**Matching a set mean nearest-neighbour distance within a group of crystals of space group P2_1/c that contain oxygen**

A mean nearest-neighbour distance of 1.875 Å, within 0.010 Å, is sought among 9 crystals of space group P2_1/c that contain oxygen. Candidates are calculated one after another with PBEsol in GPAW.

Each candidate's mean atomic mass is known beforehand, as listed below.

```
candidate,mean atomic mass (u)
SrMgO4,29.3
IrRuO4,59.5
BiSbO4,65.8
LuScAl2O6,37.0
TaIrO4,72.9
WTeO6,50.9
BiAsO4,58.0
BiPO4,50.7
HfVO4,48.9
```

For crystals of space group P2_1/c that contain oxygen, earlier results link a higher mean atomic mass with a larger mean nearest-neighbour distance in most cases. The choice of the next candidate followed this rule.

1. The first candidate is TaIrO4. Its mean nearest-neighbour distance is 1.985 Å.
2. The value is too high. The search moves to a lower mean atomic mass. IrRuO4, with 59.5 u, gives 1.973 Å.
3. This lies above the target. A lower mean atomic mass is needed. HfVO4 has 48.9 u and gives 1.944 Å.
4. The result is above the target. So the next candidate has a lower mean atomic mass: LuScAl2O6, at 37.0 u. It gives 1.870 Å.

This is the crystal that was looked for. No further crystals were checked.